Among 8 aluminium-doped crystals that contain sulfur, we look for one with a substitution energy of 2.71 eV, to within 0.06 eV. Each candidate is calculated in turn with r2SCAN+D3(BJ), using the unnamed plane-wave code. From earlier calculations we already know the distance to the site's neighbours of every candidate. They are collected here.

| candidate | crystal structure | defect | mean distance to neighbours (Å) |
|---|---|---|---|
| Cd4Te3S | Pmm2 | Al-doped, cell of 32 atoms | 2.64 |
| Hf2SnSe3S3 | P3m1 | Al-doped, cell of 36 atoms | 2.47 |
| Sb2AsS2 | C2/m | Al-doped, cell of 30 atoms | 2.51 |
| Ga2S3 | P6_1 | Al-doped, cell of 30 atoms | 2.26 |
| WMoTe2S2 | Cm | Al-doped, cell of 36 atoms | 2.65 |
| Nb2PdSe2S4 | C2/m | Al-doped, cell of 45 atoms | 2.37 |
| SiS2 | Ibam | Al-doped, cell of 48 atoms | 2.24 |
| GaS | P6_3/mmc | Al-doped, cell of 32 atoms | 2.34 |

Earlier results for aluminium-doped crystals that contain sulfur show that those with a larger distance to the site's neighbours mostly have a higher substitution energy, and this guides the choice. We start with Al-doped Hf2SnSe3S3, which gives −0.56 eV. That is too low, so we turn to a crystal with a larger distance to the site's neighbours: Al-doped WMoTe2S2, whose distance to the site's neighbours is 2.65 Å. It gives 2.72 eV. So this is the crystal in question, and no further candidates need to be checked.